The question is this. At which biaxial strain in the (0001) plane does the Poisson's ratio of CaGaSiH (P3m1) reach 0.1863, within 0.0020? We answer it with calculations using PBEsol in Quantum ESPRESSO. Only a fixed set of settings can be run: -3, -1.5, 0, +1.5 and +3 %.

At 0 %, the starting point, the value comes out as 0.1973. We are above the target so far. To learn which way to go, we calculate at +1.5 % as well, which gives 0.1851. The result lies within the tolerance, so no further runs are needed. If we interpolate between the runs, 0.1863 is reached exactly at roughly +1.35 %.